Which of 13 crystals of space group P4/mmm has a volume per atom of 12.8 Å³, within 0.5 Å³? We calculate the volume per atom one candidate at a time with PET-OMat-S in UPET.

We already have the mean atomic mass for each crystal, listed below.

| candidate | mean atomic mass (u) |
|---|---|
| Fe2PdRu | 80 |
| CrMoC2 | 43 |
| NbAlCo2 | 59 |
| Ge4Se3S | 70 |
| LiCoO2 | 24 |
| Zr3Mn | 82 |
| InRe6GeC2 | 133 |
| AuSn | 158 |
| GaCu6Pt | 81 |
| Zr2Fe4SnC | 67 |
| Cd7Sn | 113 |
| MgCuPCl | 39 |
| MgSnS2 | 52 |

In crystals of space group P4/mmm, a larger volume per atom mostly goes with a higher mean atomic mass, according to earlier results. This guides the search. The search begins with LiCoO2. The result is 8.5 Å³. Since the result is too low, the next candidate has a higher mean atomic mass: NbAlCo2, at 59 u, giving 12.9 Å³. This is the crystal we wanted. We stop here.